**Density of ZrHfO4 (Pc) as a function of biaxial strain in the (001) plane**

I wanted to know at which biaxial strain in the (001) plane the density of ZrHfO4 (Pc) reaches 8.27 g/cm³, within 0.02 g/cm³. I answered this with calculations using PBEsol in VASP 6.6.1. My runs can be set up at -1.6, -0.8, 0, +0.8 and +1.6 % and nowhere else.

My first run was at −1.6 %, and the result is 8.53 g/cm³. So far the value is too high. Since stretching a crystal usually lowers its density, I moved to −0.8 %, which gives 8.44 g/cm³. The linear estimate from the last two runs is about +0.71 %. I used +0.8 %, the nearest setting available, and it gives 8.27 g/cm³. With this result the search is finished, after three runs in total.